To find which of 11 crystals that contain oxygen reaches a band gap of 1.392 eV within 0.100 eV, candidates are calculated in turn with optB88-vdW+U in VASP 6.6.1. All crystals were first relaxed with PBE, and the calculations were then performed on the relaxed structures. For all candidates, the mean atomic mass is known in advance, as shown below.

| candidate | structure | mean atomic mass (u) |
|---|---|---|
| ZnO | rock salt | 40.7 |
| NiO | R-3m | 37.3 |
| Ce2ZrCoO6 | Fm-3m | 52.6 |
| Sr2ZrTiO6 | P4/mmm | 41.0 |
| NbO2 | rutile | 41.6 |
| HfNbSnO6 | Imm2 | 54.0 |
| TaO2 | rutile | 71.0 |
| HfTiNbO6 | Imm2 | 46.1 |
| MgO | rock salt | 20.2 |
| Ba2ZrTiO6 | P4/mmm | 51.0 |
| BaSrZrTiO6 | Pmmm | 46.0 |

The search is guided by a trend seen in earlier results for crystals that contain oxygen, where a higher mean atomic mass mostly comes with a smaller band gap.

The first calculation, for Ce2ZrCoO6, yields a band gap of 0.000 eV.

To raise the value toward the target, we move to a lower mean atomic mass with NbO2, whose mean atomic mass is 41.6 u. Its result is 0.000 eV.

The result lies below the target, so the next choice is NiO, with a lower mean atomic mass of 37.3 u. This gives 3.151 eV.

Joining the last two results with a straight line points to a mean atomic mass of about 39.7 u. Among those still untried, ZnO (40.7 u) is nearest, and its result is 1.431 eV.

This crystal is therefore the one that was looked for, and the search ends here.